The task is to find which of 9 crystals of space group Cm has a minimum direct gap of 2.26 eV, within 0.07 eV. We shall calculate the minimum direct gap with PBEsol in the unnamed code, taking one candidate after another.

Before we begin, it helps to look at the formation energy of each candidate, known from earlier calculations.

| candidate | formation energy (eV/atom) |
|---|---|
| Na3Y3Se5S | -1.747 |
| Ga5InP6 | -0.366 |
| Mg3HgTeS3 | -0.989 |
| Pb2Bi2Te5 | -0.223 |
| Sc2SiGeO7 | -2.921 |
| MgZn4Cd3O8 | -1.427 |
| Sc3Ga2InN6 | -1.016 |
| Si3Ge11 | 0.008 |
| Zn2PbTe2Se | -0.329 |

In earlier results for crystals of space group Cm, the formation energy and the minimum direct gap mostly move in opposite directions, with a higher formation energy going with a smaller minimum direct gap. This tells us which candidate to pick.

1. We start with Sc2SiGeO7, whose minimum direct gap comes out as 4.65 eV.
2. Since the value is too high, we look for a higher formation energy. MgZn4Cd3O8 has -1.427 eV/atom, and its result is 0.44 eV.
3. The last two results define a straight line that reaches the target at a formation energy of about -2.073 eV/atom. Na3Y3Se5S, with -1.747 eV/atom, is the closest of the remaining crystals, and it gives 2.27 eV.

This is within the tolerance, so this crystal is the one we were looking for.